Searching crystals that contain indium for a wanted elastic constant C11

The task is to find which of 14 crystals that contain indium has an elastic constant C11 of 349.2 GPa, within 10.0 GPa. For this, the elastic constant C11 of one candidate after another is calculated with PBEsol, using VASP 6.6.1. Earlier calculations have provided the formation energy of all candidates. They are collected in the following table.

| candidate | formation energy (eV/atom) |
|---|---|
| ZnIn2SnO6 (R3) | −1.6354 |
| In3NiAg (P3m1) | −0.0847 |
| Li2InNi (F-43m) | −0.2101 |
| ScInSe3 (P6_3/mmc) | −0.9404 |
| In3Rh2 (P-3m1) | −0.3627 |
| NaIn2TlC2 (P-6m2) | 0.8534 |
| YInO3 (R3c) | −2.6425 |
| LiInPt2 (P4/mmm) | −0.5945 |
| ScAl2InSe6 (R3) | −0.9142 |
| ScAlInN3 (P3m1) | −1.0070 |
| InSb (wurtzite) | −0.0661 |
| Ce3InO (Pm-3m) | −1.3371 |
| AlIn4P5 (I-4m2) | −0.2671 |
| AlInO3 (R32) | −2.3202 |

Earlier results for crystals that contain indium show that those with a higher formation energy mostly have a lower elastic constant C11. This is used to guide the choice of the next candidate. To begin with, the elastic constant C11 of ZnIn2SnO6 is calculated. It is 276.8 GPa. The value is too low. The next candidate is therefore AlInO3, whose formation energy of −2.3202 eV/atom is lower, and 355.2 GPa is found for it. With this crystal the target is reached, so no further candidates need to be calculated.